Using r2SCAN in VASP 6.6.1, I calculate the phonon-limited electron mobility at 300 K of 10 crystals with the zinc-blende structure one at a time until one gives 2340 cm²/(V s) within 400 cm²/(V s). For the mobility, the bands were fitted to HSE06 in VASP, and the electron–phonon couplings come from a GGA in Quantum ESPRESSO. For each candidate, the band gap is available from earlier calculations:

```
candidate	band gap (eV)
InP	1.0
BeS	3.6
GaN	2.1
GaP	1.9
MgTe	3.1
GaSb	0.4
GaAs	0.9
AlAs	1.8
BeO	7.8
AlP	1.9
```

Earlier results for crystals with the zinc-blende structure show that those with a larger band gap mostly have a lower phonon-limited electron mobility at 300 K. I used this to choose among the candidates.

My first calculation is for MgTe and gives 436 cm²/(V s).

Since the value is below the target, I choose GaN, whose band gap is smaller at 2.1 eV. Its result is 2089 cm²/(V s).

It matches the target of 2340 cm²/(V s), so the search ends with this crystal.